**Elastic constant C33 across a set of crystals of space group P-42m that contain arsenic**

Using PBEsol in VASP, the elastic constant C33 of 12 crystals of space group P-42m that contain arsenic is calculated one candidate at a time until one lies within 3 GPa of 76 GPa. Earlier calculations give the volume per atom for every candidate, as shown in the following table.

| candidate | volume per atom (Å³) |
|---|---|
| AlGaIn2As4 | 25.37 |
| In4SbAsP2 | 28.29 |
| Al4SbAs2P | 23.75 |
| Ga4SbAs2P | 23.40 |
| Al4SbAsP2 | 23.09 |
| B4AsPN2 | 9.02 |
| In4AsPN2 | 20.58 |
| Al4AsPN2 | 15.17 |
| Al4Bi2SbAs | 28.80 |
| In4SbAs2P | 29.02 |
| Ga4AsPN2 | 15.88 |
| AlGa2InAs4 | 24.06 |

Among crystals of space group P-42m that contain arsenic, a larger volume per atom has mostly gone with a lower elastic constant C33 in earlier results, and the search uses this as a guide. Starting with Al4SbAs2P, the result is 104 GPa. Above the target, the search moves to a larger volume per atom and takes AlGaIn2As4 (25.37 Å³). This gives 92 GPa. A straight line through the last two results puts the target at a volume per atom of about 27.53 Å³. Of the remaining candidates, In4SbAsP2 comes nearest (28.29 Å³) and gives 80 GPa. The result exceeds the target. The next candidate therefore has a larger volume per atom: Al4Bi2SbAs (28.80 Å³), which gives 77 GPa. The crystal matches the target value 76 GPa within the tolerance, which ends the search.